# The biaxial strain in the (0001) plane at which MoSnS4 (P-6m2) attains a prescribed volume per atom

The question is at which biaxial strain in the (0001) plane the volume per atom of MoSnS4 (P-6m2) reaches 19.84 Å³, within 0.08 Å³. It is answered by calculations with r2SCAN+rVV10 in VASP. At settings other than -2.4, -1.2, 0, +1.2 and +2.4 %, no runs could be done.

The first run, at 0 %, gives 20.17 Å³. The current result is too high, and stretching a crystal usually gives it more volume. This fixes the side on which the next setting is chosen. At -2.4 % the calculation gives 19.41 Å³. A linear estimate from the last two results places the target near -1.0 %. The run is made at -1.2 %, the closest available setting, and yields 19.79 Å³. This result is close enough to the target of 19.84 Å³, so the search stops here, after three runs in total.